We are given 16 crystals of two elements. We look for one whose band gap equals 3.5 eV to within 0.2 eV. Each candidate is calculated separately with r2SCAN+D4 in the unnamed plane-wave code. We already have the mean atomic mass for each crystal. It is shown in the table.

```json
[
  {"candidate": "AlH3", "structure": "Fd-3m", "mean atomic mass (u)": 7.5},
  {"candidate": "InSe", "structure": "P6_3/mmc", "mean atomic mass (u)": 96.9},
  {"candidate": "CaBr2", "structure": "Pnnm", "mean atomic mass (u)": 66.6},
  {"candidate": "La2S3", "structure": "Pnma", "mean atomic mass (u)": 74.8},
  {"candidate": "CrBr2", "structure": "C2/m", "mean atomic mass (u)": 70.6},
  {"candidate": "InF3", "structure": "R-3c", "mean atomic mass (u)": 43.0},
  {"candidate": "CrCl2", "structure": "Pnnm", "mean atomic mass (u)": 41.0},
  {"candidate": "NaCl", "structure": "CsCl type", "mean atomic mass (u)": 29.2},
  {"candidate": "SnSe", "structure": "Fm-3m", "mean atomic mass (u)": 98.8},
  {"candidate": "SnO2", "structure": "P4_2/mnm", "mean atomic mass (u)": 50.2},
  {"candidate": "CdTe", "structure": "rock salt", "mean atomic mass (u)": 120.0},
  {"candidate": "ScF3", "structure": "R-3c", "mean atomic mass (u)": 25.5},
  {"candidate": "ScCl3", "structure": "R-3", "mean atomic mass (u)": 37.8},
  {"candidate": "MnBr2", "structure": "Fd-3m", "mean atomic mass (u)": 71.6},
  {"candidate": "InP", "structure": "zinc blende", "mean atomic mass (u)": 72.9},
  {"candidate": "TeO2", "structure": "P4_12_12", "mean atomic mass (u)": 53.2}
]
```

Among crystals of two elements, a higher mean atomic mass mostly goes with a smaller band gap. This is known from earlier results. It helps us choose the next candidate.

The first candidate is CdTe. Its band gap comes out as 0.0 eV.

The last result lies below the target. We pick MnBr2, since its mean atomic mass of 71.6 u is lower. Its result is 2.5 eV.

A straight line through the last two results puts the target at a mean atomic mass of about 52.2 u. Of the remaining crystals, TeO2 comes nearest, with 53.2 u. It gives 3.5 eV.

The tolerance is met. We have found the crystal after three runs.